Selecting from crystals that contain gallium by band gap

The aim is to find which of 10 crystals that contain gallium has a band gap of 0.46 eV, within 0.07 eV. The band gap is calculated for one candidate at a time with optB88-vdW in CP2K. All structures had previously been relaxed with r2SCAN. For each candidate, the mean atomic mass is available in advance:

```
candidate,structure,mean atomic mass (u)
HfGaNi,P-62m,102
GaMo,Cmcm,83
Al3GaSb4,Amm2,80
Al2GaP2N,P3m1,33
BaGa2H2,P-3m1,56
GaInSbAs,Pm,95
AlGa4As5,R3m,68
ScGaSiGeO7,P1,30
GaInSbAs,Pmm2,95
AlGa4P5,R3m,46
```

The candidates are crystals that contain gallium. For such crystals that contain gallium, earlier results link a higher mean atomic mass with a smaller band gap in most cases. The choice relies on this link. The search starts with HfGaNi, which gives 0.00 eV. The result is too low, so the next candidate has a lower mean atomic mass: GaInSbAs (Pm), at 95 u. It gives 0.00 eV. To bring the value up, GaMo is calculated next, with a lower mean atomic mass of 83 u. It yields 0.00 eV. Below target. Next is Al3GaSb4, chosen for its lower mean atomic mass (80 u), with the result 0.51 eV. This crystal meets the target, which ends the search.